The question is at which biaxial strain in its plane the band gap of HfPtSe2S2 (single layer) comes to 0.66 eV, within 0.01 eV. The runs use WC in FLEUR MaX-R8.1. The structures used here come from a relaxation with r2SCAN. That step came first. Runs are possible only at 0, +0.8, +1.6 and +3.2 %.

The first run, at 0 %, gives 0.58 eV.

Run 1 was at an end of the available range. The value was too low. The search continues on the one remaining side. Setting +1.6 % gives 0.66 eV.

The result is close enough to the target. No further run is needed.